## Finding a crystal with a target maximum zone-centre phonon frequency without LO shift among crystals of space group P3m1 that contain selenium

This search asks which of 13 crystals of space group P3m1 that contain selenium reaches a maximum zone-centre phonon frequency without LO shift of 168.96 cm⁻¹, with a tolerance of 10.00 cm⁻¹. The calculations use LDA in GPAW and treat the candidates one by one. Earlier calculations have already provided the mean nearest-neighbour distance for every candidate, as shown in the table below.

| candidate | mean nearest-neighbour distance (Å) |
|---|---|
| ZnCdSeS | 2.405 |
| Ga2TeSe | 2.479 |
| Mg3SeS2 | 2.439 |
| HfSeS | 2.553 |
| ZnCdTeSe | 2.548 |
| LiInSe2 | 2.481 |
| GeSeS | 2.455 |
| NaBSe2 | 2.159 |
| MgZnSe2 | 2.441 |
| Hg3Te2Se | 2.706 |
| ScAlSe3 | 2.446 |
| ZnBeTeSe | 2.307 |
| Ga4Se3S | 2.409 |

To choose among the candidates, we rely on earlier results for crystals of space group P3m1 that contain selenium. In those, a larger mean nearest-neighbour distance has mostly been accompanied by a lower maximum zone-centre phonon frequency without LO shift.

1. Our first choice is Ga4Se3S. Its maximum zone-centre phonon frequency without LO shift turns out to be 339.61 cm⁻¹.
2. This is too high, so we next try a crystal with a larger mean nearest-neighbour distance: ZnCdTeSe, whose mean nearest-neighbour distance is 2.548 Å. It gives 193.00 cm⁻¹.
3. Estimate by straight line: mean nearest-neighbour distance ≈ 2.571 Å. Next HfSeS (2.553 Å): 305.74 cm⁻¹.
4. With HfSeS, the value went the wrong way, so the mean nearest-neighbour distance cannot be the only thing that counts. The search goes on. To bring the value down toward the target, we pick a crystal with a larger mean nearest-neighbour distance, namely Hg3Te2Se with 2.706 Å. It yields 167.28 cm⁻¹.

That is close enough to 168.96 cm⁻¹, which makes this crystal the one we wanted. We needed four runs to find it.